Using r2SCAN in VASP, we look for the pressure that brings the maximum atomic spin moment of Co2Ni2Pd (R-3m) to 1.964 μB, within 0.004 μB. What we have to work with is a fixed set of settings, namely 0, 5, 10 and 20 GPa.

Beginning at 5 GPa, the result is 1.987 μB.

That's above the target. Since one run can't tell us the direction, we add a run at 0 GPa, which gives 2.011 μB.

Following a straight line through the last two results lands us near 9.8 GPa. Running at the closest setting, 10 GPa, we get 1.964 μB.

That result is within the tolerance, and the search ends.